# Screening crystals of two elements for a chosen phonon-limited resistivity at 300 K

Among 14 crystals of two elements, I want the one whose phonon-limited resistivity at 300 K comes to 10 μΩ cm within 1 μΩ cm. The phonon-limited resistivity at 300 K is calculated with PBEsol in the unnamed code, candidate by candidate.

For each candidate the Drude plasma energy is already known from earlier calculations, as follows.

\begin{tabular}{lrr}
\hline
candidate & structure & Drude plasma energy (eV) \\
\hline
CuIr3 & P-6m2 & 6.655 \\
TiMo3 & Cmmm & 6.657 \\
HfCd3 & I4/mmm & 4.759 \\
Cu5Sn & C2 & 6.753 \\
Nb2C & CdI2 type & 3.191 \\
PtRu3 & P-6m2 & 6.878 \\
In2Ir & I4/mcm & 6.273 \\
NbAu3 & P4/mmm & 6.421 \\
AuPt & R-3m & 6.908 \\
Cu3Au & Cu3Au type & 7.230 \\
Co2P & antifluorite & 5.797 \\
TaNb3 & Fm-3m & 9.125 \\
LiMg & CsCl type & 7.031 \\
Ag3Sn & Cu3Au type & 8.000 \\
\hline
\end{tabular}

My choice follows earlier results for crystals of two elements, in which a higher Drude plasma energy mostly came with a lower phonon-limited resistivity at 300 K. I begin with CuIr3 and get 14 μΩ cm. That is above the target. I move to a higher Drude plasma energy and take Cu3Au (7.230 eV), which gives 3 μΩ cm. Drawing a straight line through the last two points, I expect the target near a Drude plasma energy of 6.864 eV. I take PtRu3 (6.878 eV) and get 10 μΩ cm. This is the crystal sought. Search finished after three runs.